Target: a band gap of 1.82 eV ± 0.01 eV for BiFeO3 (R3c). Parameter varied: pressure. Method: r2SCAN, VASP 6.6.1. No relaxation was performed at this stage. The structures had already been relaxed with PBE. The protocol allows calculations at 0, 1.5, 3, 4.5 and 6 GPa and at no intermediate or further settings.

The first run is made at 4.5 GPa and gives 1.79 eV. With the result below the target and only one point available, a probe at 6 GPa follows and yields 1.77 eV. Wrong direction. A run on the opposite side, at 3 GPa, returns 1.82 eV. That lies within the tolerance, and no further runs are needed.